### Screening crystals that contain cobalt by density

This memo tracks a search through 10 crystals that contain cobalt for a density of 9.054 g/cm³, within 0.090 g/cm³. Each candidate is run separately with MACE-MPA-0 in MACE.

Each candidate's mean atomic mass is known beforehand and is listed here.

\begin{tabular}{lrr}
\hline
candidate & structure & mean atomic mass (u) \\
\hline
CrFeCoNi & Pmm2 & 56.37 \\
MnFe2Co2Ni7 & P2/m & 57.95 \\
CoRu3Si8 & Pm-3m & 48.90 \\
Co2Cu2Ag & C2/m & 70.57 \\
Co2PdPt & Pmmm & 104.84 \\
FeCo2Ni2 & C2/m & 58.22 \\
VCoN2 & R-3m & 34.47 \\
CoNi2Cu2 & R3m & 60.68 \\
MnFe4Co6Ni4Pd & Fmmm & 60.82 \\
Mn3GaCo4 & Cmmm & 58.78 \\
\hline
\end{tabular}

The choice is guided by earlier results for crystals that contain cobalt, where a higher mean atomic mass usually came with a higher density. The first candidate is VCoN2, and its density comes out at 6.941 g/cm³. We fell short, so the next pick has a higher mean atomic mass. That is CrFeCoNi, with 56.37 u, giving 8.392 g/cm³. The straight line through the two most recent results hits the target at about 66.36 u in mean atomic mass. Nearest remaining is Co2Cu2Ag, at 70.57 u, giving 9.090 g/cm³. That matches the target of 9.054 g/cm³, and the search ends with this crystal.